# Searching films with (010) faces for a target band gap

To find a crystal with a band gap of 2.6 eV (tolerance 0.1 eV) among 16 films with (010) faces, we calculated candidates individually with PBEsol in GPAW. Below, the candidates are listed together with their mean nearest-neighbour distance, taken from earlier calculations.

| candidate | crystal structure | film | mean nearest-neighbour distance (Å) |
|---|---|---|---|
| GaAgSeS(010) | Cc | 12.3 Å | 2.376 |
| Ba2LaNbO6(010) | C2/m | 12.1 Å | 2.152 |
| BaSnS2(010) | P2_1/c | 12.1 Å | 2.683 |
| ZrPtSi2(010) | Pmc2_1 | 20.8 Å | 2.543 |
| Al2In3SbAs4(010) | Cm | 6.4 Å | 2.545 |
| GaIn2BiSb2(010) | Imm2 | 6.9 Å | 2.766 |
| Si2Ge2SnC(010) | Imm2 | 7.7 Å | 2.235 |
| TaNbAl6(010) | C2/m | 9.6 Å | 2.692 |
| In3Sb2As(010) | Imm2 | 6.8 Å | 2.711 |
| SiGeO4(010) | P2_1/c | 8.7 Å | 1.774 |
| AlGa(010) | Cm | 8.9 Å | 2.763 |
| WMoSi4(010) | Cmmm | 15.7 Å | 2.563 |
| NaNO2(010) | Imm2 | 10.8 Å | 1.538 |
| LiC(010) | Immm | 16.9 Å | 1.720 |
| PdPtSe4(010) | P2_1/c | 5.9 Å | 2.377 |
| Ge2TeS(010) | Cm | 9.9 Å | 2.509 |

The choice of the next candidate was based on earlier results for films with (010) faces, in which a larger mean nearest-neighbour distance mostly accompanies a smaller band gap. We began with PdPtSe4(010), whose band gap comes out as 1.0 eV. The result falls short of the target. Moving to a smaller mean nearest-neighbour distance, we calculated SiGeO4(010) (1.774 Å) and obtained 2.9 eV. With the value above the target, we turned to Ba2LaNbO6(010), whose mean nearest-neighbour distance is larger at 2.152 Å, giving 2.6 eV. With this result within the tolerance, the crystal meets the target of 2.6 eV, and no further candidates were examined.